The task is to find the biaxial strain in the (001) plane that brings the strain normal to the plane of TaNbAsP (Imm2) to 0.77 %, within 0.10 %. Each run is a PBE calculation in GPAW. Runs are available only at -1.5, -0.75, +0.75 and +1.5 %.

The first run, at +0.75 %, gives -0.70 %. So far the value is too low. We know that a crystal that is stretched in a plane usually gets thinner across it. The search therefore moves to -0.75 %. The result is 0.75 %. This meets the target within the tolerance. The search took two runs.